The question is this. At what strain along [0001] under uniaxial stress does the volume per atom of Ti2CN (P-3m1) reach 9.88 Å³, within 0.01 Å³? We answer it with MACE-MPA-0 calculations in MACE 0.3.16. Runs are only possible at 0, +0.75, +1.5 and +2.25 %.

The first run is at 0 %. It gives 9.83 Å³.

The current value is too low. It is known that stretching a crystal usually gives it more volume. This points towards +0.75 %, which gives 9.88 Å³.

This meets the target of 9.88 Å³. We stop here.